Task: find the biaxial strain in its plane at which the ionisation energy of MoSe2 (single layer) reaches 5.40 eV, within 0.01 eV. Calculations use PBEsol in Quantum ESPRESSO 7.5. No settings other than 0, +1, +2 and +3 % can be run.

A first run at 0 % gives a value of 5.35 eV. With +2 %, the next run gives 5.45 eV. This follows from the first run, which used the outermost setting and returned a value that was too low, so only one side of the range was left to search.

By a linear estimate the target lies at about +1.0 %. The nearest setting, +1 %, is run next and gives 5.40 eV. The search ends here, since the result is close enough to the target. Total: three runs.